The aim was a maximum zone-centre phonon frequency without LO shift of 375 cm⁻¹ for HgAl2Se4 (I-4), within 1 cm⁻¹, by varying the biaxial strain in the (110) plane. Calculations used PBEsol in VASP 6.6.1. Only -3, -1.5, 0, +1.5 and +3 % are available as settings for the runs.

We started at +3 %. This gives 361 cm⁻¹.

An extreme setting was tried first. It gave a value that was too low, which left settings on one side only. The second run, with 0 %, gave 372 cm⁻¹.

A straight line through the last two runs reaches the target at about -0.8 %. The nearest available setting is -1.5 %, which gives 377 cm⁻¹.

-1.5 % and 0 % are adjacent settings, and the target of 375 cm⁻¹ falls between their results. Neither result lies within the tolerance. The search therefore ends without a match. The nearest result is 377 cm⁻¹, from -1.5 %. By linear interpolation, the target would be reached near -0.9 %.